Our task is to find a crystal. It should have a density of 4.12 g/cm³, within 0.20 g/cm³. The candidates are 12 crystals that contain potassium, and we calculate them one by one with r2SCAN in VASP 6.6.1. The table below lists the mean atomic mass of every candidate. These values are already known.

| candidate | structure | mean atomic mass (u) |
|---|---|---|
| KMgAs | P4/nmm | 46 |
| KMgSb | P4/nmm | 62 |
| KCdBi | P4/nmm | 120 |
| KZnBi | P4/nmm | 104 |
| KNaAl2Te4 | I422 | 78 |
| K3MoF6 | Fm-3m | 33 |
| K2Pb3Bi | R-3m | 151 |
| KWO3 | cubic perovskite | 54 |
| KZr2AlO6 | Fm-3m | 34 |
| KGdO2 | R-3m | 57 |
| KNaH2SeS | Pm | 29 |
| K2CuPbCl6 | Fm-3m | 56 |

Earlier results for crystals that contain potassium show a trend. Those with a higher mean atomic mass mostly have a higher density. We use this to guide our choice.

Our first choice is KZnBi. For it we obtain 5.65 g/cm³. The value lies above the target. The next candidate should have a lower mean atomic mass. KNaAl2Te4 has 78 u, and it gives 4.17 g/cm³. This crystal is the one we wanted. The search ends after two runs.